At which biaxial strain in the (001) plane does the volume per atom of Ta3NbO10 (Amm2) reach 16.698 Å³, within 0.040 Å³? Calculations with PBEsol in GPAW 26.7.0 answer this. Only -3.6, -2.4, -1.2 and 0 % are possible as settings for the runs.

The search starts at -3.6 %. The result is 16.419 Å³. The current result is too low, and stretching a crystal usually gives it more volume. The search therefore continues with -1.2 %, which gives 16.952 Å³. By a linear estimate from the last two runs, the target lies at about -2.3 %. The next run uses the nearest setting, -2.4 %, and gives 16.685 Å³. With 16.685 Å³ at -2.4 %, the target of 16.698 Å³ is met. In total, three runs were made.

All runs are collected here in the order they were carried out.

<table>
<tr><th>strain (%)</th><th>volume per atom (Å³)</th></tr>
<tr><td>-3.6</td><td>16.419</td></tr>
<tr><td>-1.2</td><td>16.952</td></tr>
<tr><td>-2.4</td><td>16.685</td></tr>
</table>